At what number of layers does the band gap of WMoTe4 (Cm) come to 1.171 eV, within 0.020 eV? I answered this with PBE+D3(BJ) calculations in the unnamed code. The calculations were limited to the settings 1, 2, 3 and 4 layers. Any answer therefore refers to one of these values rather than to a point in between.

The search began with a run at 4 layers, giving 0.745 eV. The first run used the setting at one end of the available range, and the value it gave was too low. This meant that only the settings on one side of it were left to try, so the next run used 2 layers, which gave 0.965 eV.

This is closer but still short of the target, so I moved further in the same direction to 1 layer, which gives 1.163 eV. This is within the tolerance, so the search ended here.